# Finding the biaxial strain in the (001) plane at which RbBr (rock salt) reaches a target band gap

For RbBr (rock salt), we searched for the biaxial strain in the (001) plane yielding a band gap of 4.992 eV within 0.008 eV, with each run calculated at the MS2 level in GPAW. Runs can be carried out only at -1.6, -0.8, 0, +0.8 and +1.6 %, with no intermediate settings.

At 0 %, the initial run returns 4.958 eV. As the value falls short of the target and one run alone gives no indication of direction, we tried -1.6 % next and obtained 5.027 eV. From a straight line through the last two points, the target should lie at roughly -0.79 %. The run at -0.8 %, the nearest setting available, yields 4.993 eV. Since this is within the tolerance, the search is complete after three runs.